## Screening crystals that contain caesium for a chosen band gap

The task: find, among 12 crystals that contain caesium, a crystal whose band gap is 2.20 eV within 0.20 eV. We run HSE06@PBE in GPAW, one candidate at a time. Structure relaxation was done first, with PBE, and the values here build on those structures.

We already have the mean atomic mass of each candidate, shown below.

| candidate | structure | mean atomic mass (u) |
|---|---|---|
| CsNbO3 | Amm2 | 54.76 |
| CsRbHfF6 | P3m1 | 56.76 |
| Cs2HgPdICl5 | I4mm | 87.70 |
| CsBSe3 | P2_1/c | 76.13 |
| Cs2Al2SO3 | R-3m | 49.98 |
| CsRbSn2I6 | P4/mmm | 121.72 |
| CsCaIBr2 | Pmma | 91.94 |
| CsAlH4 | I-4m2 | 27.32 |
| Cs2TlBiBr6 | Fm-3m | 115.86 |
| CsNbO3 | P4mm | 54.76 |
| CsRbSn4Br5Cl5 | P1 | 79.37 |
| CsP4F13 | I-4 | 27.99 |

For crystals that contain caesium, earlier results point to a pattern: when the mean atomic mass is higher, the band gap is mostly smaller. We choose candidates with that in mind.

The first calculation, for CsRbHfF6, gives a band gap of 9.22 eV. Since that is too high, we choose CsRbSn2I6, with a higher mean atomic mass of 121.72 u, and obtain 0.78 eV. Fit a straight line to the last two results and the target falls at a mean atomic mass of roughly 110.79 u. We take Cs2TlBiBr6, with 115.86 u, and get 2.25 eV. So this crystal is the one we were looking for.